# Crystals with the cubic perovskite structure: finding a match for a target lattice parameter a

Here we have 16 crystals with the cubic perovskite structure, and we want the one whose lattice parameter a is 4.076 Å, within 0.060 Å. We'll compute lattice parameter a candidate by candidate with PBE in VASP 6.6.1.

The table below gives the mean atomic mass for all candidates, known in advance.

| candidate | mean atomic mass (u) |
|---|---|
| MnIrB3 | 56 |
| NbAlF3 | 35 |
| PtHBr3 | 87 |
| WSiB3 | 49 |
| PtTeS3 | 84 |
| RbVS3 | 47 |
| BaCaSe3 | 83 |
| AgPdS3 | 62 |
| ZrPdTe3 | 116 |
| RuMoGe3 | 83 |
| PtSiPb3 | 169 |
| NbPdRe3 | 152 |
| BaWF3 | 76 |
| LiTlF3 | 54 |
| ScMnS3 | 39 |
| CuBiH3 | 55 |

Earlier results for crystals with the cubic perovskite structure show that those with a higher mean atomic mass mostly have a larger lattice parameter a. We can use that to guide the choice.

Starting with WSiB3, the result is 3.828 Å. Too low. Next is AgPdS3, whose mean atomic mass is higher at 62 u, and it gives 4.771 Å. A straight line through the last two results puts the target at a mean atomic mass of about 52 u. The closest remaining candidate is LiTlF3, at 54 u, and it gives 3.880 Å. Since the result is below the target, we pick MnIrB3 with its higher mean atomic mass of 56 u. That gives 4.074 Å. This crystal fits, and the search ends after four runs.